The question is which of 9 crystals that contain tantalum has a mean nearest-neighbour distance of 1.9307 Å, within 0.0300 Å. The mean nearest-neighbour distance is calculated for one candidate at a time with PBEsol in Quantum ESPRESSO. The candidates are listed with their known mean atomic mass.

\begin{tabular}{lrr}
\hline
candidate & structure & mean atomic mass (u) \\
\hline
TaNbO5 & Pmn2\_1 & 50.55 \\
Ta2NbCr3C6 & Pmmm & 56.91 \\
TaV2B6 & R-3m & 38.63 \\
Ta4Nb3C7 & R3m & 77.61 \\
Ba3Ta2PbO9 & P-3m1 & 75.01 \\
TaNbC2 & P4/nmm & 74.47 \\
TaAu & CsCl type & 188.96 \\
HfTaSi2 & Immm & 103.90 \\
Ti3Ta2CN4 & Cm & 57.35 \\
\hline
\end{tabular}

The candidates were chosen with the help of a trend seen in earlier results for crystals that contain tantalum: where the mean atomic mass is higher, the mean nearest-neighbour distance is mostly larger as well.

For HfTaSi2, the first candidate, a mean nearest-neighbour distance of 2.6231 Å is calculated. Since the value is too high, a lower mean atomic mass is looked for. TaV2B6 (38.63 u) is chosen and gives 1.9311 Å. With this, the sought crystal is found, and no further candidates were calculated.